The question considered here is the pressure at which VSi5C6 (P-4m2) attains a lattice parameter c of 13.29 Å, with a tolerance of 0.01 Å. Calculations with PBE, carried out in VASP, are used to answer it. Calculations are available only at 0, 2.5, 5, 7.5 and 10 GPa.

At 7.5 GPa, the starting point, the calculation gives 13.14 Å. Pressure usually shortens the lattice parameters, as is known. As the value so far is too low, the search continues with 2.5 GPa, which produces 13.24 Å. A linear estimate from the last two runs places the target at about 0.0 GPa. The run is made at 0 GPa, the nearest available setting, and gives 13.29 Å. This satisfies the tolerance. The search therefore ends, having required three runs in total.